This search determines the pressure that gives Ba2ZrTiO6 (Fm-3m) a mean nearest-neighbour distance of 2.163 Å within 0.004 Å. Each run is a PBE calculation in VASP 6.6.1. Results can be obtained for 0, 5, 10, 15 and 20 GPa, and for no setting in between or beyond.

The search begins at 0 GPa, which gives 2.202 Å.

The next run uses 5 GPa and gives 2.179 Å. It was chosen because the value so far is too high and pressure usually brings the atoms closer together.

The last two runs define a straight line that meets the target at about 8.5 GPa. Running at the nearest available setting, 10 GPa, gives 2.160 Å.

The result lies close enough to the target of 2.163 Å, so no further run is needed.